We require the strain along [100] under uniaxial stress that brings the band gap of TiO2 (I4_1/amd) to 2.487 eV (tolerance 0.005 eV). Runs were made with the unnamed code at the r2SCAN level. Calculations can only be run at the following settings: -0.75, 0, +0.75 and +1.5 %.

A first calculation at 0 % yields 2.528 eV. The value is above the target. With only one point the direction is unknown, so we tried -0.75 %, which gives 2.561 eV.

The last two runs, joined by a straight line, point to about +0.93 %. The run at +0.75 %, the nearest available, gives 2.498 eV. That was in the right direction but short of the target. Going further, to +1.5 %, gives 2.474 eV. Neither +0.75 % nor +1.5 % gives a result within tolerance, although the target of 2.487 eV lies between them and no setting sits between the two. The closer of the pair is +0.75 %, with 2.498 eV. Interpolating linearly gives an estimate of about +1.09 %.